**A wanted transverse strain for AgGaS2 (P3m1), reached by changing the strain along [11-20] under uniaxial stress**

At which strain along [11-20] under uniaxial stress does the transverse strain of AgGaS2 (P3m1) come to -0.894 %? The tolerance is 0.200 %. Runs are done with r2SCAN in the unnamed code. The choice is limited to -3, -1.5, +1.5 and +3 %. Runs at other settings are not possible.

Starting point: -3 %. Result: 3.290 %. Current value: too high. Since a crystal that is stretched in one direction usually shrinks across it, the search moves toward +1.5 %. The run at +1.5 % gives -0.479 %. Right direction, too short a step. Next: +3 %. Result: -0.891 %. This lies within the tolerance. The search ends.

Below is the full list of runs, kept in the order they were made.

| strain (%) | transverse strain (%) |
|---|---|
| -3 | 3.290 |
| 1.5 | -0.479 |
| 3 | -0.891 |